## Finding the biaxial strain in the (100) plane that gives GaAl3As4 (Amm2) a chosen mean nearest-neighbour distance

At which biaxial strain in the (100) plane does the mean nearest-neighbour distance of GaAl3As4 (Amm2) come to 2.4304 Å? The tolerance is 0.0020 Å. To answer this, I ran GFN1-xTB calculations in tblite. The calculations can only be done at -2.4, -1.2, 0, +1.2 and +2.4 %.

The first run, at 0 %, gives 2.4264 Å. So far the result is too low. Since stretching a crystal usually moves its atoms apart, the next setting should be +1.2 %. The run with +1.2 % gives 2.4360 Å. Between 0 % and +1.2 % there is no further setting. The target of 2.4304 Å lies between their two results. Still, both are outside the tolerance. Of the two, 0 % comes closest with 2.4264 Å. A linear estimate gives about +0.5 % for the target.